## Screening crystals of space group P4mm that contain sulfur for a given density

The aim is to find, among 11 crystals of space group P4mm that contain sulfur, one with a density of 4.520 g/cm³ to within 0.200 g/cm³. Each candidate is calculated in turn with PBE in VASP. The following table gives the known mean atomic mass for all candidates.

```
candidate  mean atomic mass (u)
IrSnS3                       81
Hg3SI                       152
SiPbS3                       66
BeTeS4                       44
ScSb3S                       88
CaPtS3                       66
S                            32
ScInS3                       51
MgBe2SO2                     18
WS3                          70
LiS3                         26
```

In earlier results for crystals of space group P4mm that contain sulfur, the mean atomic mass and the density mostly rose together, with a higher mean atomic mass matching a higher density. This informs which candidate comes next. Starting with SiPbS3, we obtain 3.864 g/cm³. This is too low, so the next candidate has a higher mean atomic mass: IrSnS3, with 81 u. It gives 6.033 g/cm³. The straight line through the last two results reaches the target at a mean atomic mass of about 71 u. Next is WS3, whose mean atomic mass of 70 u is nearest, and the result is 4.528 g/cm³. The target is met by WS3, at 4.528 g/cm³.